This part concerns MgSiO3 (R-3). Using PBEsol calculations in VASP, I search for the pressure at which its volume per atom is 8.71 Å³, give or take 0.02 Å³. My runs are restricted to 0, 3, 6, 9 and 12 GPa.

I started at 0 GPa, which gives 8.84 Å³. The value so far was too high. Since pressure lowers the volume per atom, I moved to 6 GPa, on the side this points to, and obtained 8.59 Å³. On a linear estimate through the last two runs, the target lies at about 3.1 GPa. I used 3 GPa, the nearest available, and obtained 8.71 Å³. That is close enough to the target of 8.71 Å³, and the search ends here.